We look for the biaxial strain in the (100) plane at which Al5Ga2As7 (C2) has a density of 4.141 g/cm³, within 0.010 g/cm³, using GFN1-xTB in tblite 0.8.0. We can run the calculations at -3, -1.5, 0, +1.5 and +3 %, and at no other settings.

Our first run is at −1.5 %. It yields 4.307 g/cm³. Because stretching a crystal usually lowers its density, a value that is too high calls for +1.5 % next. This run gives 4.188 g/cm³. A linear estimate from the last two runs puts the target near +2.7 %. We run at +3 %, the closest setting available, and get 4.137 g/cm³. That is close enough to the target of 4.141 g/cm³, and the search stops.